**Adjustment of biaxial strain in its plane to reach a set film height for PtSe2 (single layer)**

The question was at which biaxial strain in its plane the film height of PtSe2 (single layer) would be 2.470 Å, with a tolerance of 0.010 Å. It was answered by runs with PBEsol in VASP. The runs were restricted to the following settings: -1.5, 0, +1.5 and +3 %.

The search began at 0 %, where the calculation gave 2.593 Å. The result was too high, and by itself it could not show the direction to take. A run at +3 % followed and gave 2.466 Å. With this value inside the tolerance, the search was complete after two runs.